### Which of the crystals that contain indium has the bulk modulus we need

Here is how I searched 11 crystals that contain indium for a bulk modulus of 181.0 GPa, to within 7.0 GPa. Each candidate was calculated separately with SevenNet-l3i5+D3(BJ) in SevenNet. From earlier calculations, the formation energy of each candidate is already known:

| candidate | formation energy (eV/atom) |
|---|---|
| ScInN2 (Fd-3m) | -0.9668 |
| Sc2GaInO6 (R3) | -2.6607 |
| Al3In3Se4S2 (Cm) | -0.5993 |
| AlInCu2O4 (C2/m) | -1.5690 |
| In2Cu2Se3S (C2) | -0.4238 |
| Ga3In5Te3Se5 (Cm) | -0.4039 |
| AlInCu2O4 (P2/m) | -1.5613 |
| YSc5In2N8 (R3m) | -1.5065 |
| Y6ScInN8 (C2/m) | -1.6384 |
| GaIn3Te2Se2 (P3m1) | -0.3470 |
| Be2InN2Cl (P-6m2) | -0.5015 |

For crystals that contain indium, previous results suggest that a higher formation energy tends to mean a lower bulk modulus, and I picked candidates accordingly.

The first candidate was YSc5In2N8. Its bulk modulus is 191.9 GPa. Too high. Next I took Al3In3Se4S2, whose formation energy is higher (-0.5993 eV/atom), and got 24.2 GPa. Too low. Next I took ScInN2, whose formation energy is lower (-0.9668 eV/atom), and got 180.9 GPa. That makes this the crystal I was after, matching 181.0 GPa closely enough.